Fe4Ni2PdPt (Pmm2): volume per atom as a function of biaxial strain in the (100) plane

Which biaxial strain in the (100) plane gives Fe4Ni2PdPt (Pmm2) a volume per atom of 11.525 Å³? The tolerance is 0.050 Å³. Runs with PET-OMat-S in UPET 0.3.1 settle this. The permitted settings are -4.5, -3, -1.5 and 0 %. Runs at other settings are not possible.

The search starts at 0 %. The value there is 12.614 Å³. It is known that stretching a crystal usually gives it more volume. The value reached so far is too high. The next run therefore uses -3 %. Its result is 11.694 Å³. More of the same change is needed. At -4.5 % the value is 11.550 Å³. The result matches the target of 11.525 Å³ within the tolerance. The search stops after three runs.

The table below lists all runs in the order in which they were made.

<table>
<tr><th>strain (%)</th><th>volume per atom (Å³)</th></tr>
<tr><td>0</td><td>12.614</td></tr>
<tr><td>-3</td><td>11.694</td></tr>
<tr><td>-4.5</td><td>11.550</td></tr>
</table>